Finding a crystal with the right maximum zone-centre phonon frequency without LO shift among crystals that contain zirconium

We have 10 crystals that contain zirconium and want the one whose maximum zone-centre phonon frequency without LO shift is 546.5 cm⁻¹, within 10.0 cm⁻¹. Each candidate gets its own PET-OMat-S+D3(BJ) calculation in UPET, one after another. Earlier calculations provide the mean nearest-neighbour distance for all of the candidates, collected in this table:

| candidate | structure | mean nearest-neighbour distance (Å) |
|---|---|---|
| ZrPtSi | half-Heusler | 2.627 |
| ZrSnN2Cl2 | C2/m | 2.312 |
| Zr3HfSe8 | P-3m1 | 2.676 |
| ZrAg2WS4 | P3m1 | 2.468 |
| ZrNiSn | half-Heusler | 2.627 |
| ZrPCl | P3m1 | 2.574 |
| Zr3HfSe7S | P3m1 | 2.660 |
| ZrSnSe2S2 | P-3m1 | 2.636 |
| ZrS3 | P2_1/m | 2.337 |
| ZrHfSe2S2 | P3m1 | 2.592 |

Earlier results for crystals that contain zirconium show that a larger mean nearest-neighbour distance mostly goes with a lower maximum zone-centre phonon frequency without LO shift, and we use that to pick the next candidate.

Our first pick is ZrHfSe2S2. It comes out at 327.2 cm⁻¹. The value is too low. The next choice is therefore ZrS3, which has a smaller mean nearest-neighbour distance of 2.337 Å, and its result is 517.8 cm⁻¹. The linear estimate from the last two results is a mean nearest-neighbour distance of about 2.299 Å. Of those left, ZrSnN2Cl2 is nearest, with 2.312 Å, and it comes out at 662.5 cm⁻¹. So here is where the search ends up. Going by the results so far and the rule we used to steer it, the crystal we want should have its mean nearest-neighbour distance somewhere between 2.312 Å and 2.337 Å, but none of the untried candidates falls in that window. After three runs, the closest we got was the value of ZrS3, at 517.8 cm⁻¹.